Target: bulk modulus of 42.67 GPa for InAs (zinc blende), within 0.70 GPa. Setting to vary: share of As replaced by Sb. Calculations with PBEsol in VASP. We can compute at 0, 25, 50, 75 and 100 % and at no other settings.

First calculation at 75 % gives 45.30 GPa. Over the target. A second setting is needed, 25 %. Result is 51.40 GPa. By a straight line through the last two points, the target lies at about 97 %. The run at 100 %, the closest setting available, gives 42.59 GPa. The result is within the tolerance. The search is finished after three runs.